### Finding the biaxial strain in the (001) plane that gives SrCaTaGaO6 (I-4) the wanted mean nearest-neighbour distance

For SrCaTaGaO6 (I-4) I looked for the biaxial strain in the (001) plane that gives a mean nearest-neighbour distance of 2.102 Å, accepting a deviation of up to 0.001 Å. The calculations were done with MACE-MPA-0 in MACE 0.3.16. Runs are available only at 0, +1.2, +2.4 and +3.6 %.

My first setting was 0 %, which gives 2.106 Å.

The first run was at the end of the setting range, and its value was too high. With only one direction left, I moved to +2.4 %, which gave 2.097 Å.

A straight line through the last two runs reaches the target at about +1.1 %. The nearest available setting is +1.2 %, which gives 2.102 Å.

That is within tolerance, so I stopped there.